Locating the biaxial strain in the (010) plane at which Cu3PtSn4 (P2/m) reaches a target volume per atom

Using PET-OMat-S in UPET 0.3.1, we look for the biaxial strain in the (010) plane at which the volume per atom of Cu3PtSn4 (P2/m) equals 19.99 Å³ to within 0.03 Å³. Keep in mind that calculations can be run only at -2, -1, 0, +1 and +2 %, so the answer has to be one of these settings.

The first run, at -2 %, gives 19.46 Å³.

The result so far is too low, and stretching a crystal usually gives it more volume. On that basis the search continues with 0 %, which returns 19.82 Å³.

The last two points, joined by a straight line, suggest about +0.9 %. We take the nearest available setting, +1 %, which gives 19.98 Å³.

This is within the tolerance, so the search ends here.